# Volume per atom of LiNbO3 (R3c) as a function of strain along [11-20] under uniaxial stress

For LiNbO3 (R3c), the strain along [11-20] under uniaxial stress is sought at which the volume per atom equals 10.411 Å³ to within 0.008 Å³. The runs are done with PBEsol in Quantum ESPRESSO 7.5. The available settings are limited to -3, -2, -1 and 0 %.

The search starts at 0 %, which gives 10.521 Å³. So far the value was too high. The next setting, -1 %, lies on the side indicated by the fact that stretching a crystal usually gives it more volume. Its result was 10.466 Å³. A straight line through the last two runs reaches the target at about -2.0 %. The nearest available setting, -2 %, gives 10.411 Å³. The target of 10.411 Å³ is met within the tolerance, and the search is complete.

The runs described above are collected below in chronological order.

\begin{tabular}{lr}
\hline
strain (\%) & volume per atom (Å³) \\
\hline
0 & 10.521 \\
-1 & 10.466 \\
-2 & 10.411 \\
\hline
\end{tabular}